The question was which of 12 crystals of two elements had a mean nearest-neighbour distance of 2.902 Å, within 0.040 Å. We calculated the mean nearest-neighbour distance one candidate at a time, with PET-OMat-S in UPET. What we knew going in was the mean atomic mass of each candidate, shown below.

| candidate | structure | mean atomic mass (u) |
|---|---|---|
| PdBi | NiAs type | 158 |
| ReB2 | R-3m | 69 |
| V3As | Pm-3n | 57 |
| WMo2 | CdI2 type | 125 |
| Ge3Sb4 | P6_3/m | 101 |
| ZrHg3 | Cu3Au type | 173 |
| MnO | rock salt | 35 |
| ErS2 | P4/nmm | 77 |
| NbMo3 | Fm-3m | 95 |
| GdIn | CsCl type | 136 |
| LiGe | Immm | 40 |
| Cs3Sb | Fm-3m | 130 |

For crystals of two elements, earlier results suggested that when the mean atomic mass was higher, the mean nearest-neighbour distance was mostly larger too. That steered the choice.

The search began with ReB2, at 1.910 Å. It was too low, so we went for a crystal with a higher mean atomic mass. That was PdBi, at 158 u, and it came out at 2.877 Å. So PdBi met the target, at 2.877 Å.